### Determination of the biaxial strain in the (001) plane that sets the strain normal to the plane of Si5Ge2C3 (I-4m2)

The aim is to find the biaxial strain in the (001) plane at which Si5Ge2C3 (I-4m2) has a strain normal to the plane of −0.81 %, within 0.10 %. The strain normal to the plane is calculated with PBEsol in Quantum ESPRESSO 7.5. Only the settings -1.6, -0.8, +0.8 and +1.6 % are accessible to the calculations.

Run 1 is made at −0.8 %. Result: 0.70 %. +1.6 % is chosen next because the value so far is too high and a crystal that is stretched in a plane usually gets thinner across it. It gives −1.61 %. By a linear estimate through the last two points, the target lies at about +0.77 %. The next run uses +0.8 % and yields −0.74 %. With this result inside the tolerance of the target, the search is complete.